**Matching a desired lattice parameter a within a set of crystals of space group Pm that contain silicon**

We look for a crystal among 11 crystals of space group Pm that contain silicon whose lattice parameter a is 5.6673 Å, to within 0.0500 Å. Each candidate is calculated in turn with RPBE, using SIESTA.

To guide the choice, the table below gives the known mean atomic mass of every candidate.

| candidate | mean atomic mass (u) |
|---|---|
| PtIrSi | 138 |
| ZrNb3Si4 | 60 |
| Co2Pt2Si3Ge | 83 |
| ZrV3Si4 | 45 |
| NiPdPt2Si4 | 83 |
| PdPtSi2 | 89 |
| ZrVSiGe | 61 |
| NiPd3Pt4Si8 | 86 |
| ZrTa3Si4 | 93 |
| Ta3NiSi4 | 89 |
| PdPtSi | 110 |

Among crystals of space group Pm that contain silicon, a higher mean atomic mass has mostly gone together with a larger lattice parameter a in earlier results. The search uses this as a guide.

The first candidate is ZrNb3Si4, and its lattice parameter a comes out as 5.1408 Å.

This is too low, so a crystal with a higher mean atomic mass is next: NiPd3Pt4Si8, whose mean atomic mass is 86 u. It gives 5.6351 Å.

The search is complete after two runs, with this crystal as the result.